### Screening crystals that contain sodium by effective electron mass

Problem: which of 9 crystals that contain sodium has an effective electron mass of 0.23 mₑ, within 0.02 mₑ? The effective electron mass is calculated with r2SCAN in GPAW, one candidate at a time.

Earlier calculations give the following values of band gap for the candidates.

<table>
<tr><th>candidate</th><th>structure</th><th>band gap (eV)</th></tr>
<tr><td>NaMgF3</td><td>Cmcm</td><td>7.869</td></tr>
<tr><td>NaAgPdH4</td><td>I-4m2</td><td>0.393</td></tr>
<tr><td>Na3YBr6</td><td>Fm-3m</td><td>3.827</td></tr>
<tr><td>NaIn2AgSe4</td><td>I-4</td><td>1.089</td></tr>
<tr><td>NaLaTi2O6</td><td>P4/mmm</td><td>2.418</td></tr>
<tr><td>NaSbN2</td><td>R-3m</td><td>2.275</td></tr>
<tr><td>CsNaGe2Br6</td><td>Pm</td><td>3.342</td></tr>
<tr><td>NaAlTe2</td><td>I-42d</td><td>2.865</td></tr>
<tr><td>NaSbF6</td><td>R-3</td><td>6.453</td></tr>
</table>

Since earlier results for crystals that contain sodium mostly pair a larger band gap with a larger effective electron mass, this trend directs the search.

The first candidate is NaIn2AgSe4, with an effective electron mass of 0.15 mₑ.

The result lies below the target, so NaSbN2, whose band gap is larger at 2.275 eV, is tried. It gives 0.22 mₑ.

The search therefore ends here, after two runs, with the crystal that reaches 0.23 mₑ.